The aim is to find the strain along [010] under uniaxial stress at which TeH3CCl3 (P2_1/c) has a volume per atom of 18.94 Å³, within 0.01 Å³. The runs use PET-MAD-S 1.6+D3(BJ) in UPET. Runs can be made at -2, -1, 0, +1 and +2 % only.

A first calculation at −1 % yields 18.74 Å³. So far the value was too low. The search moved to +1 % because stretching a crystal usually gives it more volume. This run gave 18.86 Å³. A straight line through the last two runs reaches the target at about +2.3 %. The nearest available setting is +2 %. It gives 18.94 Å³. This is close enough to the target. The search took three runs in all.